For W4SeS7 (Pm), I searched for the biaxial strain in the (001) plane that brings the minimum direct gap to 1.73 eV ± 0.01 eV. All runs used HSE06@PBE in GPAW 26.7.0. All structures used here had first been relaxed with PBE+D3(BJ). I can only run calculations at the following settings: -2.4, -1.6, -0.8 and 0 %.

I began with a run at -2.4 %, which gave 1.67 eV. Because the first result was too low at the extreme setting, only one side of the range is left to search. I took -1.6 % next and obtained 1.73 eV. The result lies within the tolerance of the target, so no further runs are needed.